## Screening arsenic-doped crystals for a target maximum gap near the Fermi level

Among 11 arsenic-doped crystals, a crystal with a maximum gap near the Fermi level of 0.24 eV, within 0.01 eV, is sought. Each candidate is calculated in turn with r2SCAN+D3(BJ) using VASP 6.6.1.

The table lists the distance to the site's neighbours of the candidates, as obtained in earlier calculations.

```
candidate,crystal structure,defect,mean distance to neighbours (Å)
Sb2Te2Se,P-1,"As-doped, cell of 30 atoms",2.939
Sn2SeS3,P3m1,"As-doped, cell of 24 atoms",2.708
InSbTe2Se,R3m,"As-doped, cell of 35 atoms",3.013
W2SeS3,Cm,"As-doped, cell of 36 atoms",2.528
W4SeS7,P3m1,"As-doped, cell of 36 atoms",2.532
Se,P3_221,"As-doped, cell of 27 atoms",2.464
Hf2Se3S,P3m1,"As-doped, cell of 24 atoms",2.639
Zr3Se4S2,P-3m1,"As-doped, cell of 36 atoms",2.659
ZrHf3Se8,P2/m,"As-doped, cell of 24 atoms",2.642
Sn4Se5S3,Pm,"As-doped, cell of 24 atoms",2.706
Ga3InTe2Se2,P3m1,"As-doped, cell of 32 atoms",2.457
```

As a guide, earlier data on arsenic-doped crystals show that the maximum gap near the Fermi level is mostly smaller for those whose distance to the site's neighbours is larger.

1. The calculation for As-doped ZrHf3Se8, chosen first, gives a maximum gap near the Fermi level of 0.42 eV.
2. Since the value exceeds the target, a crystal with a larger distance to the site's neighbours is chosen next. This is As-doped Sn2SeS3, at 2.708 Å, which gives 0.47 eV.
3. Against the rule of thumb, As-doped Sn2SeS3 moved the result away from the target. The distance to the site's neighbours is therefore not the only factor, and the search goes on. With the result too high, the search turns to a larger distance to the site's neighbours. As-doped Sb2Te2Se, with 2.939 Å, gives 0.24 eV.

The result agrees with the target of 0.24 eV within the tolerance. The search ends with this crystal.